For Ge (diamond), the goal is a band gap of 0.16 eV, with a tolerance of 0.02 eV. The setting to vary is the thickness of a hydrogen-capped film with (111) faces, and each run is a PBE calculation in Quantum ESPRESSO 7.5. The available runs cover 6.7, 10, 13.3 and 16.6 Å and nothing in between.

At 10 Å, the first calculation yields 0.33 eV. That is too high, and a single run does not show which way to go, so a second run follows at 13.3 Å. It gives 0.24 eV.

Since the last step helped but fell short, the next run is at 16.6 Å, further in the same direction. It returns 0.16 eV. This result falls inside the tolerance, and the search stops here.